The aim of this series is to determine at which biaxial strain in the (0001) plane the band gap of CdCO3 (R-3c) reaches 2.382 eV, within 0.020 eV. Calculations with PBEsol in VASP are used to answer this. Runs are possible at 0, +1.5, +3 and +4.5 % and at no other settings.

The initial run was made at 0 % and produced 2.763 eV. The first run used the setting at one end of the range, and its value came out too high. That leaves only the settings on one side, so +3 % is tried next. It gives 2.535 eV. A straight line through the last two runs reaches the target at about +5.0 %. The nearest available setting is +4.5 %, which gave 2.384 eV. This value agrees with the target of 2.382 eV within the tolerance, and the search ends here.